**Finding the strain along [001] under uniaxial stress at which In2TeS (Pmn2_1) reaches a target volume per atom**

The task is to tune the strain along [001] under uniaxial stress for In2TeS (Pmn2_1) until its volume per atom is 30.98 Å³, give or take 0.03 Å³. Each run is a PET-OMat-S calculation in UPET. The setting is limited to a fixed set. It can take -1, 0, +1 and +2 %, and nothing in between.

We start at 0 %. The result is 31.14 Å³. The result lies above the target. To see which way to move, we run at +1 %. The value there is 30.97 Å³. This is within the tolerance. The search ends after two runs.